Below, 11 crystals of two elements are examined one at a time until one has a mean nearest-neighbour distance within 0.04 Å of 2.07 Å. Each mean nearest-neighbour distance is calculated with WC in SIESTA. Before the search, we already know the mean atomic mass of each candidate, as listed below.

| candidate | mean atomic mass (u) |
|---|---|
| AuBr (rock salt) | 138.44 |
| Ca2Si (Pnma) | 36.08 |
| Mg2Pb (antifluorite) | 85.27 |
| NbC (rock salt) | 52.46 |
| Ge5C (P3m1) | 62.53 |
| VN (WC type) | 32.47 |
| Mn6O (P-31m) | 49.38 |
| BN (wurtzite) | 12.41 |
| Ag3Pt (Cu3Au type) | 129.67 |
| AgO2 (Fd-3m) | 46.62 |
| WSe3 (P6/mmm) | 105.19 |

Among crystals of two elements, a higher mean atomic mass has mostly gone with a larger mean nearest-neighbour distance in earlier results. We use this to pick the next candidate. Starting with BN, we obtain 1.57 Å. Since the value falls short of the target, NbC was taken next because of its higher mean atomic mass of 52.46 u. The result is 2.23 Å. Drawing a straight line through the last two results, we expect the target near a mean atomic mass of 42.75 u. AgO2, with 46.62 u, is the nearest remaining candidate and gives 2.09 Å. The search therefore ends with this crystal.